This section determines the strain along [100] under uniaxial stress at which the mean nearest-neighbour distance of MgZn2CdO4 (Amm2) reaches 2.0118 Å, within 0.0004 Å. The question is answered by calculations with PBE in GPAW. Calculations can be performed only at the following settings: -1, 0, +1 and +2 %.

An initial calculation at +1 % yields 2.0147 Å. It is known that stretching a crystal usually moves its atoms apart. As the value at this stage is too high, the search proceeds to -1 %, which gives 2.0090 Å. A straight line through the last two runs reaches the target at about 0.0 %. The nearest available setting is 0 %, which gives 2.0120 Å. This value lies within the tolerance, and the search concludes.